## Searching over the share of Co replaced by Ru for a wanted lattice parameter a of CoSi2 (fluorite)

This search concerns CoSi2 (fluorite). We want its lattice parameter a to come to 5.514 Å, within 0.020 Å, by choosing the share of Co replaced by Ru. Each setting is calculated with LDA in the unnamed code. Only a fixed set of settings is available. These are 0, 25, 75 and 100 %.

We start at 25 %. The result is 5.357 Å.
The value is too low. To find the direction, we try 75 %. This gives 5.514 Å.
The result agrees with 5.514 Å within the tolerance. The search ends after two runs.